Among 15 crystals of space group Pm, we searched for one with a maximum atomic spin moment of 1.83 μB, within 0.07 μB, calculating the maximum atomic spin moment with PBEsol in Quantum ESPRESSO for one candidate at a time. Values of the density of states near the Fermi level from earlier calculations were available for all candidates and are given below.

| candidate | DOS within 0.2 eV of the Fermi level (states/eV per atom) |
|---|---|
| Fe3NiB4 | 0.59 |
| Al5CoNi2CuIr | 0.37 |
| NiPt2RuSi4 | 0.36 |
| MnFe3NiPd | 1.24 |
| Al5CoCuPt2Ir | 0.34 |
| Co3Ni3Si2Ge | 0.87 |
| CoRu3Si2Ge2 | 0.67 |
| Co3Ni3Pt2 | 1.12 |
| MnCo2NiB4 | 0.43 |
| TiAl3N4 | 0.33 |
| MnCrB7C | 0.29 |
| CoAgPdSn | 0.89 |
| Co3IrSi4 | 0.43 |
| CoRu3Si3Ge | 0.58 |
| Co2NiRuGe4 | 0.49 |

Previous results on crystals of space group Pm showed the density of states near the Fermi level and the maximum atomic spin moment mostly rising together, those with a higher density of states near the Fermi level having a larger maximum atomic spin moment. This guided the search.

First, 0.17 μB was obtained for NiPt2RuSi4.

To raise the result, we selected Co3Ni3Pt2, whose density of states near the Fermi level of 1.12 states/eV per atom was higher, and obtained 1.88 μB.

The result met the target of 1.83 μB within the tolerance, and this crystal was taken as the one sought.